### Lattice parameter c of Si5Ge3Sn4 (Cm) as a function of pressure

The aim is to find the pressure for which Si5Ge3Sn4 (Cm) has a lattice parameter c of 15.868 Å, with a tolerance of 0.030 Å. Each run is a calculation with PBEsol in VASP 6.6.1. Keep in mind that runs exist for 0, 2, 4, 6 and 8 GPa only.

The search begins with a run at 0 GPa. The result is 16.037 Å. Given that the value is too high and that pressure usually shortens the lattice parameters, the appropriate next setting is 4 GPa. It yields 15.697 Å.

From a linear estimate based on the last two runs, the target should lie at about 2.0 GPa. Running at 2 GPa, the closest available setting, gives 15.856 Å. With this result the target of 15.868 Å is met, and the search ends.